**Solution: choosing among films that contain gallium by surface energy**

Out of 12 films that contain gallium, we want the one with a surface energy of 0.73 J/m², within 0.04 J/m². Calculations use PET-OMat-S+D3(BJ) in UPET 0.3.1 and treat one candidate at a time.

The table below lists the mean nearest-neighbour distance for each candidate, taken from earlier calculations.

| candidate | crystal structure | film | mean nearest-neighbour distance (Å) |
|---|---|---|---|
| Al2GaN3(11-20) | P3m1 | 6.2 Å | 1.840 |
| GaInBiAs(11-20) | R3m | 6.7 Å | 2.587 |
| GaAlP2(11-20) | R3m | 7.7 Å | 2.337 |
| Al2Ga3P5(11-20) | R3m | 3.9 Å | 2.306 |
| AlGa2In3N6(10-10) | P31m | 10.1 Å | 1.958 |
| Al2Ga2InP5(11-20) | R3m | 7.8 Å | 2.359 |
| GaInAg2Se4(100) | I-4 | 6.0 Å | 2.454 |
| Ga2In3Sb2As3(11-20) | R3m | 6.5 Å | 2.603 |
| Ga2AsP(001) | C2/m | 20.0 Å | 2.385 |
| Ga3As2P(10-10) | P6_3mc | 10.2 Å | 2.392 |
| Al2Ga3Sb5(11-20) | R3m | 4.3 Å | 2.633 |
| GaIn5As6(010) | Cm | 19.4 Å | 2.575 |

Previous results for films that contain gallium indicate that the surface energy is mostly lower when the mean nearest-neighbour distance is larger. That helps us choose among the candidates.

Starting with Al2Ga3P5(11-20), we find a surface energy of 0.89 J/m². The value exceeds the target. Next is Ga2AsP(001), with a larger mean nearest-neighbour distance, namely 2.385 Å. The calculation gives 1.00 J/m². For Ga2AsP(001) the rule of thumb fails, since its result lies further from the target. Other factors besides the mean nearest-neighbour distance matter, and the search continues. Since the value is too high, I chose GaInAg2Se4(100), with a mean nearest-neighbour distance of 2.454 Å, which is larger. The result is 0.68 J/m². A linear estimate from the last two points suggests a mean nearest-neighbour distance near 2.443 Å. The closest remaining candidate is Ga3As2P(10-10), at 2.392 Å, which gives 0.76 J/m². This is the crystal that meets the target of 0.73 J/m², so the search is complete.